Which of these 12 crystals of space group P3m1 has a density of 5.142 g/cm³, within 0.200 g/cm³? To find out, I calculate the density for one candidate at a time with LDA in SIESTA 5.4.2.

Below, each candidate is listed with its mean atomic mass, which was known beforehand.

\begin{tabular}{lr}
\hline
candidate & mean atomic mass (u) \\
\hline
Ge2Pb3C & 130 \\
Li3Ag3BrF5 & 43 \\
HfSn3Se6S2 & 89 \\
ZrSiGe2 & 66 \\
Be2Cd4Te3Se3 & 91 \\
Ga4Te2SeS & 81 \\
Al2CuGeS5 & 39 \\
ZrTi3Te3Se5 & 84 \\
Cd6Se5S & 92 \\
GaIn3Se2S2 & 80 \\
W2Se3S & 106 \\
WMoTe2Se2 & 115 \\
\hline
\end{tabular}

The choice was guided by earlier results for crystals of space group P3m1, where those with a higher mean atomic mass mostly had a higher density. The first candidate was WMoTe2Se2, with a density of 8.834 g/cm³. Since the result is above the target, I moved to a lower mean atomic mass and took ZrSiGe2 (66 u), which gave 4.454 g/cm³. Drawing a straight line through the last two results, the target should lie near a mean atomic mass of 74 u. The closest remaining candidate is GaIn3Se2S2 (80 u), which gave 5.201 g/cm³. Since that is close enough to 5.142 g/cm³, this crystal is the one the search was meant to find, and the search ends after three runs.